### Step by step: reaching a chosen volume per atom in H2O (I4_1/amd) by changing the biaxial strain in the (001) plane

Here we search for the biaxial strain in the (001) plane that gives H2O (I4_1/amd) a volume per atom of 6.25 Å³, with a tolerance of 0.01 Å³, by running CHGNet 0.3.0+D3(BJ) calculations in the chgnet package. Runs are available at -1, -0.5, 0, +0.5 and +1 % and at no other settings.

We start at 0 % and get 6.27 Å³.

The value so far is too high. We know that stretching a crystal usually gives it more volume, so the next setting to try is -0.5 %. It gives 6.24 Å³.

That is within the tolerance, and no further runs are needed.

For the exact value of 6.25 Å³, interpolation between the runs suggests about -0.333 %.